Setting the biaxial strain in the (010) plane to hit a target mean nearest-neighbour distance for Li2HfMoO6 (C2)

I looked for the biaxial strain in the (010) plane at which Li2HfMoO6 (C2) has a mean nearest-neighbour distance of 1.940 Å, within 0.002 Å. The runs used PBE in VASP. The calculations can only be done at -2.4, -1.6, -0.8 and 0 %, so those are the values to pick from.

I started at -1.6 %. That gave 1.949 Å. So far the value is too high. Since stretching a crystal usually moves its atoms apart, the next setting should be -2.4 %. It gives 1.939 Å.

This lies within the tolerance of the target. The search took two runs. Interpolating between runs, exactly 1.940 Å would be reached at about -2.320 %.